## Search over number of layers for a set minimum direct gap in LiHO (P4/nmm)

This entry looks for the number of layers at which LiHO (P4/nmm) has a minimum direct gap of 5.504 eV, within 0.006 eV. The runs use HSE06@PBE in GPAW 26.7.0. The crystal structures had been relaxed with r2SCAN+D3(BJ) before these calculations. Runs are available only at 1, 2, 3 and 5 layers.

At 1 layer, the first result is 5.618 eV.

The first run sat at the edge of the available settings. It came out too high. Settings on only one side are left to try. The run with 3 layers gives 5.529 eV.

Not far enough yet. The next setting is 5 layers, further in the same direction. It gives 5.503 eV.

This is within the tolerance of the target. The search ends.